## Searching crystals that contain copper for a wanted mean nearest-neighbour distance

Using PET-MAD-S 1.6 in UPET, we calculate the mean nearest-neighbour distance of 15 crystals that contain copper, one at a time, until we find one at 2.299 Å within 0.030 Å.

The mean atomic mass of the candidates is already available and is listed here.

```
candidate     structure  mean atomic mass (u)
BaGaCuF6           P312                  42.7
ZnCu2GeSe4         Aem2                  72.6
ScCu2N2Cl         P-6m2                  39.3
Cu3Pt              Pmmm                  96.4
LaCuAsCl            R3m                  78.2
Cu2GeSe3           Imm2                  72.8
NaCuICl          P4/mmm                  62.2
InCuSeS            P3m1                  72.3
MgCu5Se3S3         P3m1                  56.3
Cu2IBr            P-4m2                  83.5
In3Cu              P3m1                 102.0
In2CuBiSe2        I-4m2                 110.0
Cu2HgSiSe2S2       Fmm2                  72.2
CuRuWMo            Pmm2                 111.1
CuScO2             R-3m                  35.1
```

For crystals that contain copper, earlier results point to a simple trend: the mean atomic mass and the mean nearest-neighbour distance tend to rise together, so a higher mean atomic mass mostly means a larger mean nearest-neighbour distance. That trend guides our choice. First up is BaGaCuF6. Its mean nearest-neighbour distance is 2.016 Å. Too low. The next candidate should have a higher mean atomic mass, so we pick InCuSeS, with 72.3 u, and get 2.403 Å. From a straight line through the previous two results, the target should sit at a mean atomic mass near 64.3 u. The best match left is NaCuICl, whose mean atomic mass is 62.2 u, and it gives 2.772 Å. With NaCuICl we ended up further from the target, contrary to the rule of thumb. Clearly mean atomic mass does not decide everything, and we continue. We are too high, which points to a crystal with a lower mean atomic mass. With 56.3 u, MgCu5Se3S3 fits, and it gives 2.284 Å. This is the crystal we were looking for.